**Selecting a crystal from films with (10-10) faces by its minimum direct gap**

Which of 15 films with (10-10) faces has a minimum direct gap of 3.3 eV, within 0.1 eV? We calculate the minimum direct gap one candidate at a time with PBE in GPAW.

Values of the mean nearest-neighbour distance from earlier calculations are available for all candidates and appear in the table that follows.

| candidate | crystal structure | film | mean nearest-neighbour distance (Å) |
|---|---|---|---|
| CuI(10-10) | wurtzite | 14.9 Å | 2.5999 |
| ScAl3O6(10-10) | P-3m1 | 8.2 Å | 1.8568 |
| InP(10-10) | wurtzite | 10.9 Å | 2.5334 |
| ScInS3(10-10) | P6_3/mmc | 10.8 Å | 2.5217 |
| BP(10-10) | wurtzite | 13.8 Å | 1.9313 |
| Ge2TeS(10-10) | – | 7 Å, S at the surface | 2.6996 |
| CdSe(10-10) | wurtzite | 3.8 Å | 2.6001 |
| NaSrP(10-10) | P-62m | 20.0 Å | 2.9750 |
| K2TiF6(10-10) | P-3m1 | 15.1 Å | 2.0999 |
| AlIn5N6(10-10) | P31m | 5.3 Å | 2.0295 |
| Sc2AlN3(10-10) | P-3m1 | 8.1 Å | 2.0096 |
| Ge2TeSe(10-10) | – | 7 Å, Se at the surface | 2.7678 |
| K2Si2Pb2O7(10-10) | P-3 | 5.0 Å | 1.8819 |
| NaS(10-10) | P-62m | 17.7 Å | 2.4924 |
| BaLiBi(10-10) | P-62m | 14.5 Å | 3.2405 |

The choice of candidates was guided by earlier results for films with (10-10) faces, in which a larger mean nearest-neighbour distance mostly came with a smaller minimum direct gap. The search starts with NaS(10-10), for which the minimum direct gap is 1.1 eV. This is too low, so a crystal with a smaller mean nearest-neighbour distance comes next: K2Si2Pb2O7(10-10), whose mean nearest-neighbour distance is 1.8819 Å. It gives 3.3 eV. Since this result lies within the tolerance, the crystal is the one sought, and no further candidates were needed.